The task here is to find the biaxial strain in the (001) plane that brings the band gap of SiGeO4 (I4_1md) to 3.384 eV, with a tolerance of 0.040 eV. The answer comes from calculations with PBEsol+D3(BJ) using VASP. Calculations are available only at the following settings: -3, -1.5, 0, +1.5 and +3 %.

At 0 %, the first calculation gives 2.967 eV. The result is too low, but one run says nothing about the direction. A second run at +1.5 % gives 2.795 eV. If we draw a straight line through the last two results, it meets the target near -3.6 %. We run at -3 %, the closest setting available, and obtain 3.382 eV. The search therefore ends after three runs, since the result is within the tolerance.